This search looks for the biaxial strain in the (001) plane that gives Sc2GaInS6 (Cm) a band gap of 1.322 eV, within 0.005 eV. All runs use LDA in SIESTA. The crystal structures had been relaxed with PBEsol before these calculations. The available settings are -2, -1, 0, +1 and +2 %, and no others can be run.

Starting at 0 %, we get 1.296 eV. That falls short of the target. To see which way to go we need a second run, at +2 %, and it gives 1.324 eV. That lands within the tolerance, so we are done after two runs. An interpolation between the runs puts exactly 1.322 eV at roughly +1.86 %.